At which biaxial strain in the (001) plane would the density of NbC (rock salt) come to 7.93 g/cm³, within 0.02 g/cm³? We answered this with r2SCAN runs in the unnamed code. Runs were possible only at -1.6, -0.8, 0, +0.8 and +1.6 %.

At 0 %, the first result was 7.74 g/cm³. The result so far was too low. It is known that stretching a crystal usually lowers its density, so −0.8 % was chosen next and gave 7.84 g/cm³. Following a straight line through the previous two runs to about −1.52 %, we ran at the nearest setting, −1.6 %, and obtained 7.93 g/cm³. That result lay close enough to the target of 7.93 g/cm³, so no further runs were made.

All runs are collected in the following table in the order they were carried out.

| strain (%) | density (g/cm³) |
|---|---|
| 0 | 7.74 |
| −0.8 | 7.84 |
| −1.6 | 7.93 |